# Adjustment of strain along [100] under uniaxial stress for a prescribed density of TiAu4 (I4/m)

Sought: the strain along [100] under uniaxial stress that gives TiAu4 (I4/m) a density of 16.413 g/cm³, within 0.004 g/cm³. All runs were made with r2SCAN in the unnamed code. No settings other than -1.5, -0.75, 0, +0.75 and +1.5 % were considered in the calculations.

First, a run at 0 % is performed, giving 16.372 g/cm³.
The next run used -1.5 %, which gave 16.412 g/cm³. This setting was chosen on the side indicated by physics, since stretching a crystal usually lowers its density and the preceding value was too low.
The target 16.413 g/cm³ is thereby reached within the tolerance, and no further runs were made.